The task is to find, among 12 crystals that contain magnesium, a crystal whose elastic constant C12 is 41.4 GPa to within 3.0 GPa. Candidates are computed one by one with PET-OMAD-S in UPET 0.3.1.

Earlier calculations give the following values of mean nearest-neighbour distance for the candidates.

```
candidate	structure	mean nearest-neighbour distance (Å)
CaMg2SbAs	P-3m1	2.8107
Mg8TeSe4S3	R-3m	2.6815
Cs2Mg5Sn3	I4/mmm	3.1262
YMg	CsCl type	3.2542
Mg4PBr5	P-62m	2.5685
LuYMg6	P4/mmm	3.2340
MgAl4CdS8	F-43m	2.4236
Mg4TeSeS2	R3m	2.5133
MgGeN2	I-42d	1.9252
MgBeSe2	P3m1	2.3112
Mg2SiSnN4	I-4	1.8863
MgGa2GeN4	I-4	1.9196
```

In earlier results for crystals that contain magnesium, candidates with a larger mean nearest-neighbour distance have mostly had a lower elastic constant C12, which points the search in a useful direction.

1. Our first choice is MgGa2GeN4. Its elastic constant C12 is 130.8 GPa.
2. That is too high, so next we take a crystal with a larger mean nearest-neighbour distance: Cs2Mg5Sn3, whose mean nearest-neighbour distance is 3.1262 Å. It gives 1.8 GPa.
3. Fitting a straight line to the last two results gives a mean nearest-neighbour distance of about 2.7558 Å for the target. The best match left is CaMg2SbAs, with 2.8107 Å, and it gives 31.5 GPa.
4. A straight line through the last two results puts the target at a mean nearest-neighbour distance of about 2.7055 Å. Of the candidates left, Mg8TeSe4S3 comes nearest (2.6815 Å), and it gives 35.8 GPa.
5. The linear estimate from the last two results places the target near a mean nearest-neighbour distance of 2.5132 Å. The closest remaining candidate is Mg4TeSeS2, at 2.5133 Å, which yields 38.0 GPa.
6. A linear estimate based on the last two results suggests a mean nearest-neighbour distance of about 2.2534 Å. We therefore calculate MgBeSe2, whose mean nearest-neighbour distance of 2.3112 Å is the nearest remaining, and find 39.5 GPa.

So this crystal is the answer, matching 41.4 GPa closely enough.